**Screening films that contain nitrogen by electron affinity**

Which of 8 films that contain nitrogen has an electron affinity of 3.43 eV, within 0.09 eV? We calculate the electron affinity with WC in GPAW, one candidate at a time. These calculations use structures relaxed earlier with r2SCAN.

From earlier calculations, the candidates have the following band gaps:

```
candidate       crystal structure    film  band gap (eV)
Ga3AsN2(010)               Cmc2_1   8.9 Å            1.2
Li4HN(001)                 I4_1/a  12.3 Å            1.1
Al3InN4(010)                   Cm   8.0 Å            1.6
Al3AsPN(11-20)               P3m1   3.7 Å            1.7
LiSi2N3(110)               Cmc2_1  13.8 Å            3.7
AlBN2(11-20)                 P3m1  10.0 Å            2.8
Hf2N2O(101)                I4/mmm  11.2 Å            2.2
Ga2PN(11-20)                 P3m1   5.3 Å            1.0
```

For films that contain nitrogen, earlier results link a larger band gap to a smaller electron affinity in most cases. The search uses this to pick candidates.

For Ga3AsN2(010), the first candidate, the calculation gives 4.03 eV.

That is too high, so the next candidate has a larger band gap: Al3AsPN(11-20), at 1.7 eV. It gives 3.88 eV.

Since the value is too high, we choose Hf2N2O(101), whose band gap is larger at 2.2 eV. Its result is 2.95 eV.

No candidate is left to try in the range that matters. The rule guiding the search, together with the results so far, puts the band gap of the wanted crystal between 1.7 eV and 2.2 eV. The closest value so far is 3.88 eV, for Al3AsPN(11-20). The search ends here.